The mean nearest-neighbour distance of GaSe (R3m) depends on the biaxial strain in the (0001) plane. We look for the biaxial strain in the (0001) plane at which it equals 2.4500 Å, within 0.0020 Å. All runs use PBE+D3(BJ) in GPAW 26.7.0. Runs are possible only at the settings -3, -1.5, 0, +1.5 and +3 %.

We begin at 0 %. The result is 2.4666 Å. Physics helps here: stretching a crystal usually moves its atoms apart. The current value is too high. So we move to -1.5 %. Its result is 2.4579 Å. We draw a straight line through the last two results. It meets the target near -2.9 %. We run at -3 %, the closest setting, and get 2.4495 Å. This lies within the tolerance, so we are done.